At what pressure does the density of MgGa6Ir6 (P6/mmm) reach 13.12 g/cm³, within 0.05 g/cm³? We answer this with MACE-MPA-0 calculations in MACE 0.3.16. Keep the available settings in mind. They are 0, 4, 8 and 16 GPa, and nothing in between.

The first try is at 0 GPa, and it gives 12.63 g/cm³. The last value was too low. Since pressure raises the density, the right move is toward 4 GPa. The result there is 12.91 g/cm³. Draw a straight line through the last two results. It hits the target near 7.0 GPa. We run at 8 GPa, the closest setting we have, and get 13.15 g/cm³. That is within the tolerance, so the search stops here.